Worked example: which strain along [001] under uniaxial stress yields the wanted volume per atom for ZrTiO4 (Pmmm)

Our target is a volume per atom of 11.89 Å³ for ZrTiO4 (Pmmm), with a tolerance of 0.01 Å³. The quantity to vary is the strain along [001] under uniaxial stress. Calculations are done with rigid-ion Morse in LAMMPS 22 Jul 2025. The allowed settings are -1, 0, +1 and +2 %, and no others.

We begin at -1 %. The result is 11.68 Å³. The value so far is too low. We know that stretching a crystal usually gives it more volume. This tells us which side to search. The next setting is +1 %, and it gives 11.82 Å³.

A straight line through the last two runs reaches the target at about +2.0 %. The nearest available setting is +2 %. It gives 11.90 Å³. This is within the tolerance. The search ends here.